The task: find the pressure at which BaCrSb2 (I4/mmm) has a maximum atomic spin moment of 3.204 μB, to within 0.010 μB. Each run is an optB88-vdW calculation in SIESTA. All structures had first been relaxed with a separate method, PBE. Keep in mind that runs can be done at 0, 2, 4 and 6 GPa and nowhere in between.

A first run at 6 GPa gives 3.018 μB.

The first result, taken at an end of the range, was too low. That leaves settings on one side only, so we go on with 2 GPa, which yields 3.201 μB.

This meets the target within the tolerance, and the search ends.